Finding the biaxial strain in the (110) plane that gives Ba2NbFeO6 (P4/mmm) a chosen volume per atom

Using UPET with PET-OMat-S, we search for the biaxial strain in the (110) plane at which Ba2NbFeO6 (P4/mmm) reaches a volume per atom of 13.40 Å³, within 0.03 Å³. Calculations are available only at the following settings: -3, -2, -1 and 0 %.

The first run, at 0 %, gives 13.98 Å³. The value so far is too high. Since stretching a crystal usually gives it more volume, the next setting should lie on the side this indicates, so we try -2 %. It gives 13.60 Å³. Taking the last two runs and joining them with a straight line, we expect the target at roughly -3.1 %. The closest available setting, -3 %, gives 13.41 Å³. This is within the tolerance of the target, so the search ends here.

The runs described above are set out in the next table, in the same order in which they were carried out.

```json
[
  {"strain (%)": 0, "volume per atom (Å³)": 13.98},
  {"strain (%)": -2, "volume per atom (Å³)": 13.60},
  {"strain (%)": -3, "volume per atom (Å³)": 13.41}
]
```